At which biaxial strain in the (001) plane does the maximum zone-centre phonon frequency without LO shift of Al2NiCu (P4/mmm) reach 386.35 cm⁻¹, within 2.00 cm⁻¹? Calculations with PBEsol in Quantum ESPRESSO 7.5 answer this. Only the values 0, +1.2, +2.4 and +3.6 % can be sampled in the calculations.

The starting point is 0 %. It gives 360.60 cm⁻¹. Run one used the outermost setting, and the value came out too low. The remaining settings are all on one side. The search moved to +1.2 %. This run gave 369.12 cm⁻¹. The last two runs, joined by a straight line, point to about +3.6 %. At +3.6 %, the nearest available setting, the result is 392.25 cm⁻¹. The runs at +1.2 % and +3.6 % lie on either side of the target. The next setting, +2.4 %, lies between them and gives 381.85 cm⁻¹. The search stops here with no result within the tolerance. The neighbouring settings +2.4 % and +3.6 % bracket the target of 386.35 cm⁻¹. The closer one is +2.4 %, at 381.85 cm⁻¹. A linear estimate between them puts the target at about +2.9 %.